Finding a target minimum direct gap in crystals that contain carbon

This search covers 16 crystals that contain carbon. The target is a minimum direct gap of 3.40 eV, within 0.20 eV, and each candidate gets its own r2SCAN run in VASP. The structures were relaxed beforehand with PBE.

The table lists the known mean atomic mass of every candidate.

| candidate | structure | mean atomic mass (u) |
|---|---|---|
| SiCO4 | P-6m2 | 17.35 |
| SiC4 | R3m | 15.23 |
| Al2CS | R3m | 24.51 |
| Al4C3 | R-3m | 20.57 |
| Mg2C2S3O3 | C2 | 21.68 |
| Hf2Si3C5 | R3m | 50.13 |
| CO2 | C2/c | 14.67 |
| Ti2Si3C5 | R3m | 24.00 |
| Si2PbC3 | P3m1 | 49.90 |
| SiC3 | R3m | 16.03 |
| Zr2Si3C5 | R3m | 32.68 |
| Si4GeC5 | Cm | 24.50 |
| CaCO3 | Pnma | 20.02 |
| Si2SnCO8 | C2 | 26.24 |
| GeCO4 | F-43m | 24.77 |
| BaCd2SeC | P3m1 | 90.63 |

We use a trend from earlier results for crystals that contain carbon: where the mean atomic mass is higher, the minimum direct gap is mostly smaller.

1. We start with SiCO4, which gives 6.15 eV.
2. Above target. Si2PbC3 has a higher mean atomic mass, 49.90 u, and gives 0.97 eV.
3. A straight line through the last two results puts the target at a mean atomic mass of about 34.63 u. Of the remaining crystals, Zr2Si3C5 comes nearest (32.68 u). It gives 0.53 eV.
4. This breaks the rule of thumb: Zr2Si3C5 lands further from the target. The mean atomic mass is only a rough guide. The search goes on. Since the result is too low, the next candidate has a lower mean atomic mass: CaCO3, at 20.02 u, giving 5.37 eV.
5. A line through the last two points suggests a mean atomic mass of roughly 25.17 u. Among those left, GeCO4 is closest at 24.77 u and gives 3.79 eV.
6. The linear estimate is a mean atomic mass of about 25.94 u. The closest remaining candidate is Si2SnCO8, at 26.24 u, which gives 3.53 eV.

This crystal fits, and the search is done after six runs.